At which strain along [111] under uniaxial stress does the minimum direct gap of BeS (zinc blende) reach 5.41 eV, within 0.02 eV? We answer this with a series of PBEsol calculations in GPAW with local orbitals. Runs were possible at 0, +0.8, +1.6 and +2.4 % and at no other settings, which limits the question to these points.

At 0 %, the initial run gives 5.63 eV. With the first run at a limit of the range and its value too high, the search could move in one direction only. It turned next to +0.8 %, and the result was 5.54 eV.

The straight line through the two latest points crosses the target at about +1.96 %, and the nearest available setting, +1.6 %, yields 5.41 eV. The result falls within the tolerance, which ends the search after three runs.

For reference, the runs discussed so far are gathered below in the sequence in which they were performed.

```
strain (%)  minimum direct gap (eV)
0                              5.63
0.8                            5.54
1.6                            5.41
```